Picking a crystal by net spin moment per atom among crystals that contain ruthenium

Using GPAW 26.7.0 with LDA, candidates from 9 crystals that contain ruthenium are calculated one by one until the net spin moment per atom matches 0.81 μB within 0.02 μB. Structures were not relaxed with the method used here but earlier, with PBE. Before starting, look at the density of states near the Fermi level of the candidates, which earlier calculations provide:

| candidate | structure | DOS within 0.2 eV of the Fermi level (states/eV per atom) |
|---|---|---|
| BaRuO3 | cubic perovskite | 0.73 |
| HfRuPb2O6 | C2/m | 0.35 |
| Co3Rh2Ru | P3m1 | 1.18 |
| Sr2HfRuO6 | C2/m | 0.31 |
| SrCaRu2O6 | I-42m | 0.78 |
| Co3RuSi4 | R3 | 0.75 |
| Co2CuRu | P-6m2 | 1.02 |
| CaRu2PbO6 | I-42m | 0.79 |
| Co5Ru | P2/m | 1.58 |

Earlier results for crystals that contain ruthenium show that those with a higher density of states near the Fermi level mostly have a larger net spin moment per atom, and this guides the choice.

Starting with Co5Ru, the result is 1.24 μB.

That is too high, so the next candidate should have a lower density of states near the Fermi level: Co3Rh2Ru, with 1.18 states/eV per atom. It gives 0.80 μB.

Here the search ends, since this is the crystal we wanted.